Using VASP with PBEsol, candidates from 12 crystals that contain thallium are calculated one by one until the mean nearest-neighbour distance matches 1.9331 Å within 0.0400 Å.

Below, the known mean atomic mass of each candidate is listed:

| candidate | structure | mean atomic mass (u) |
|---|---|---|
| YTlTeS | C2/m | 113 |
| Zn3TlAs2P | P-6m2 | 83 |
| TlAsF6 | R-3 | 49 |
| CsTlH2 | R-3m | 85 |
| AlTlSe2 | I4/mcm | 97 |
| TlI | CsCl type | 166 |
| Tl3SbS3 | R3m | 119 |
| Li2TlCuO2 | I4mm | 52 |
| VTlAgF6 | F-43m | 53 |
| NaTlO | P4/nmm | 81 |
| AlGaTlSb3 | Imm2 | 111 |
| EuTl2 | P6_3/mmc | 187 |

For crystals that contain thallium, the mean atomic mass and the mean nearest-neighbour distance mostly rise together in earlier results, with a higher mean atomic mass going with a larger mean nearest-neighbour distance. The choice below follows this.

The search begins with Li2TlCuO2, whose mean nearest-neighbour distance is 2.0353 Å.

With the value above the target, TlAsF6 is chosen for its lower mean atomic mass of 49 u. It yields 1.9152 Å.

This crystal matches the target of 1.9331 Å within the tolerance, so it is the one we were looking for.